Adjusting the strain along [001] under uniaxial stress to set the volume per atom of WMoTe4 (C2/m)

We seek the strain along [001] under uniaxial stress at which WMoTe4 (C2/m) has a volume per atom of 25.54 Å³, to within 0.02 Å³, and determine it with rev-vdW-DF2 calculations in VASP. Only a discrete set of settings can be examined here, namely -1.6, -0.8, 0, +0.8 and +1.6 %.

We begin at 0 % and obtain 25.41 Å³. It helps here to recall that stretching a crystal usually gives it more volume. The value obtained so far is too low, so the next run uses +0.8 %, on the side this indicates, and yields 25.53 Å³. This lies within the tolerance of the target, so the search ends after two runs.